# C-axis Drude plasma energy search among crystals of two elements

Candidates: 13 crystals of two elements. Target c-axis Drude plasma energy 9.04 eV ± 0.30 eV. One calculation per candidate, r2SCAN, VASP. Fermi velocity for each candidate, from earlier calculations:

```
candidate  structure  mean Fermi velocity (×10⁵ m/s)
NbP2          P6/mmm                            6.83
TiAl2         I4/mmm                            4.82
TiAg3         P4/mmm                            4.07
Nb2Mo         I4/mmm                            5.44
IrRu          P4/mmm                            7.19
TaPd2         I4/mmm                            4.66
Ca2N            R-3m                            5.21
MoP          WC type                            6.42
LaO2          I4/mmm                            5.39
ZrP2          P6/mmm                            7.79
Cu2Ir         I4/mmm                            3.96
NbCu       NiAs type                            3.01
YSi2          I4/mmm                            8.45
```

Previous results for crystals of two elements: higher Fermi velocity, mostly higher c-axis Drude plasma energy. Used to order the candidates. Start with TiAg3: 4.62 eV. This is too low, so the next candidate has a higher Fermi velocity: NbP2, with 6.83 ×10⁵ m/s. It gives 8.94 eV. Accepted as the crystal looked for. Total: two runs.